Searching crystals that contain strontium for a wanted maximum zone-centre phonon frequency without LO shift

Target: a maximum zone-centre phonon frequency without LO shift of 326.61 cm⁻¹, within 10.00 cm⁻¹, among 10 crystals that contain strontium. Calculations are r2SCAN in VASP, one candidate per run. Listing the volume per atom of each candidate, taken from calculations done before:

```
candidate         structure  volume per atom (Å³)
Sr2CaO3               P-3m1                 16.11
SrSi2Ge2              P-3m1                 22.92
SrAl2Bi2           P6_3/mmc                 32.18
Sr2CaTe3              P-3m1                 36.01
SrTi2PbO6              P4mm                 12.24
Sr2CaSe3              P-3m1                 29.34
SrHfO3     cubic perovskite                 13.84
Sr2CaS3               P-3m1                 26.14
SrPbPBr                Pmm2                 41.94
Sr2CuO3                Immm                 14.55
```

I go by a trend among crystals that contain strontium: a larger volume per atom usually comes with a lower maximum zone-centre phonon frequency without LO shift. First run: SrPbPBr, with a maximum zone-centre phonon frequency without LO shift of 283.37 cm⁻¹. That is too low, so next is a crystal with a smaller volume per atom: Sr2CaTe3, at 36.01 Å³. It gives 199.31 cm⁻¹. Against the rule of thumb, Sr2CaTe3 took the result further from the target, which shows the volume per atom is not all that matters. To bring the value up I chose Sr2CaSe3, whose volume per atom of 29.34 Å³ is smaller. Its result is 231.96 cm⁻¹. Too low. I moved to SrSi2Ge2, whose volume per atom is smaller (22.92 Å³), and got 329.87 cm⁻¹. Close enough to 326.61 cm⁻¹. This is the one.